The aim is to determine the pressure for which AlBiO3 (R3m) attains a minimum direct gap of 2.63 eV, within a tolerance of 0.01 eV. The calculations are carried out in GPAW with PBEsol+D3(BJ). The calculations start from structures that had already been relaxed at the PBEsol level. Calculations are available only at the following settings: 0, 2.5, 5 and 7.5 GPa.

The search begins at 0 GPa, where the result is 2.82 eV. At the extreme setting used first, the value was too high. This leaves only the settings on one side to be tried. The run at 5 GPa gives 2.69 eV. The straight line defined by the last two runs meets the target at approximately 7.3 GPa. The next run is therefore made at 7.5 GPa, the nearest available setting, giving 2.63 eV. The search concludes after three runs: at 7.5 GPa the 2.63 eV target is met, with 2.63 eV.